We want to find the strain along [001] under uniaxial stress at which MgAl2O4 (spinel) has a mean nearest-neighbour distance of 1.9023 Å, to within 0.0020 Å. The calculations are done with rigid-ion Morse in LAMMPS. Each run must use one of the settings -3, -2, -1 and 0 %. Other settings are not available.

The first run, at 0 %, gives 1.9168 Å. Known from physics: stretching a crystal usually moves its atoms apart. With the current value too high, the search moves to -2 % and obtains 1.8981 Å. The runs at -2 % and 0 % lie on either side of the target. A run at -1 %, between them, gives 1.9072 Å. Between -2 % and -1 % there is no further setting to try. Their results bracket the target of 1.9023 Å, but neither lies within the tolerance, so the search stops here. We report -2 % as the closest, with 1.8981 Å, and note that a linear interpolation places the target at about -1.5 %.